### Screening crystals that contain sulfur by their Debye temperature

We want a crystal with a Debye temperature of 260.5 K, give or take 7.0 K, from a set of 13 crystals that contain sulfur. Each candidate gets its own PET-OMat-S calculation in UPET. From earlier calculations, we already know the mean nearest-neighbour distance of every candidate. The table lists them.

```
candidate	mean nearest-neighbour distance (Å)
In2Cu2Te3S (C2)	2.4877
MnZnSeS (R3m)	2.6117
Be4CdTeS4 (R3m)	2.1933
LaNi2PbS6 (Fm-3m)	2.4695
SnPb5Se3S3 (C2/m)	3.0072
Zn5Cd2Te6S (R3m)	2.6474
Ni3SeS (R32)	2.2736
Pb4Te2SeS (P2/m)	3.1202
Cu3AsSeS3 (R3m)	2.3070
FeCo8Se3S5 (I4mm)	2.2219
KTaSO2 (P4mm)	2.2100
ZnCd5Se3S3 (P3m1)	2.5570
TiSnS4 (Imma)	2.4823
```

Among crystals that contain sulfur, a larger mean nearest-neighbour distance has mostly gone with a lower Debye temperature in earlier results. That guides the choice here. The first candidate is LaNi2PbS6. Its Debye temperature comes out at 182.0 K. The last result sits below the target. Next comes Be4CdTeS4, with its smaller mean nearest-neighbour distance of 2.1933 Å, and it gives 352.6 K. By a linear estimate, the target needs a mean nearest-neighbour distance of about 2.3424 Å. Among the remaining crystals, Cu3AsSeS3 is closest at 2.3070 Å. Its result is 276.4 K. The search stops here without a match. Going by the results so far and the rule behind the search, the crystal we want should have a mean nearest-neighbour distance between 2.3070 Å and 2.4695 Å, but none of the untried candidates falls in that range. The closest result was for Cu3AsSeS3, at 276.4 K.